## Selection of a crystal with a target longitudinal speed of sound from crystals of two elements

Which of 11 crystals of two elements has a longitudinal speed of sound of 8.05 km/s, within 0.10 km/s? The candidates are calculated one by one with PET-OMat-S in UPET. The known mean atomic masses of the candidates are listed in the table below.

```
candidate,structure,mean atomic mass (u)
Ga3Ge2,P4/mbm,71
V3Mn,Cmmm,52
YPd3,Cu3Au type,102
PtW,P4/nmm,189
CdTe,zinc blende,120
Ti2W5,C2/m,145
MnNi4,I4/mmm,58
HfCo,CsCl type,119
TbO,rock salt,87
Cr6C5,C2/m,34
ScCo2,cubic Laves,54
```

For crystals of two elements, earlier results indicate that the longitudinal speed of sound is mostly lower where the mean atomic mass is higher. The choice of the next candidate follows this.

For MnNi4, the first candidate, the calculated longitudinal speed of sound is 5.19 km/s. This is too low, so a crystal with a lower mean atomic mass is taken next: V3Mn, whose mean atomic mass is 52 u. It gives 6.23 km/s. With the value too low, Cr6C5 is chosen next for its lower mean atomic mass of 34 u. Its result is 8.07 km/s. Having reached the target after three runs, the search ends with this crystal.